Using r2SCAN in VASP 6.6.1, I searched for the biaxial strain in the (010) plane at which Zn2CdHg2S5 (Imm2) has a strain normal to the plane of -1.31 %, within 0.10 %. Settings other than -1.5, -0.75, +0.75 and +1.5 % could not be run, so only those values are covered.

A first run at -0.75 % yields 0.66 %. Here the physics helps: a crystal that is stretched in a plane usually gets thinner across it. With the current value too high, the search moves to +1.5 %, giving -1.32 %.

Close enough: the result is within tolerance, and two runs were needed in total. By interpolation between the runs, the setting for exactly -1.31 % is near +1.489 %.